Among 10 crystals of three elements, which one reaches a formation energy of -0.9401 eV/atom, within 0.0600 eV/atom? Calculations with PBEsol+D3(BJ) in the unnamed plane-wave code go through them one at a time.

For every candidate, earlier calculations provide the volume per atom, listed below.

```
candidate	volume per atom (Å³)
Hg4Te3S (P-43m)	30.9
AgGaS2 (I-42d)	20.3
GaInO3 (R32)	11.0
Sn2CO6 (C222)	16.1
Sb2Te2S (R3m)	27.0
AlAuS2 (P6_3/mmc)	18.4
HfTiSi2 (P2_1/m)	15.1
AlCuS2 (P6_3/mmc)	17.6
HfTiGe2 (P2_1/m)	16.2
SrSnO3 (cubic perovskite)	13.1
```

The choice is guided by a trend seen earlier for crystals of three elements: those with a larger volume per atom tend to have a higher formation energy. First up is HfTiGe2, which gives -0.7713 eV/atom. Too high, so the next pick has a smaller volume per atom. That is HfTiSi2, at 15.1 Å³, and it comes out at -0.9456 eV/atom. That matches -0.9401 eV/atom closely enough, so this crystal is the one.